**Finding the thickness of a hydrogen-capped film with (100) faces that gives SiGe (Pmma) a chosen band gap**

Our target is a band gap of 1.023 eV for SiGe (Pmma), with a tolerance of 0.060 eV. The setting we vary is the thickness of a hydrogen-capped film with (100) faces, and each run uses PBEsol in VASP. Runs are limited to 3.9, 5.9, 7.9 and 9.8 Å, and no other setting can be chosen.

The first run, at 5.9 Å, gives 1.468 eV. The value is too high. With only one run we cannot tell the direction, so we try 7.9 Å next and get 1.185 eV. That step helped but did not reach the target. A run further on, at 9.8 Å, gives 0.988 eV. The result is within the tolerance, which ends the search.